### Search for a specified minimum direct gap among crystals that contain oxygen

This memo describes a search among 10 crystals that contain oxygen for one with a minimum direct gap of 4.7 eV, within 0.1 eV. Candidates are calculated one by one with SCAN in VASP. Structural relaxation was carried out in advance with LDA, not with the method used for the values reported here.

For all candidates, the mean atomic mass is available in advance, as given in the following table.

```
candidate           mean atomic mass (u)
LiAlO2 (R-3m)                       16.5
TiSi2O6 (C222)                      22.2
Si2CO6 (C222)                       18.2
ScGa2PO7 (Cm)                       29.8
Zn4WO7 (F-43m)                      46.4
ZrHfIn4Si2O14 (Cm)                  45.9
YAgS2O8 (Amm2)                      32.4
YAuS2O8 (Amm2)                      39.8
Hf3SnO8 (P3m1)                      65.2
La2AlGaO6 (C2/m)                    47.1
```

The selection relies on a trend seen in earlier results for crystals that contain oxygen: those with a higher mean atomic mass mostly have a smaller minimum direct gap. The initial candidate is Si2CO6, which gives 6.7 eV. To lower the result, the next crystal has a higher mean atomic mass: YAgS2O8, at 32.4 u. Its calculation gives 3.2 eV. A linear estimate from the last two results places the target near a mean atomic mass of 26.3 u. The closest remaining candidate is ScGa2PO7, at 29.8 u. Its result is 4.8 eV. The search is therefore complete, with this crystal as the result after three runs.